This search determined the strain along [010] under uniaxial stress at which the volume per atom of Y4AsClO4 (P2/m) equalled 17.08 Å³ within 0.01 Å³, using MACE-MPA-0+D3(BJ) in MACE 0.3.16. Calculations could be carried out only at -1, -0.5, 0, +0.5 and +1 %.

The search began at -1 %, where the calculation gave 17.05 Å³.

It was known that stretching a crystal usually gives it more volume. As the value was too low, -0.5 % was chosen next, and it gave 17.08 Å³. The result lay within the tolerance around the target of 17.08 Å³, so no further run was made.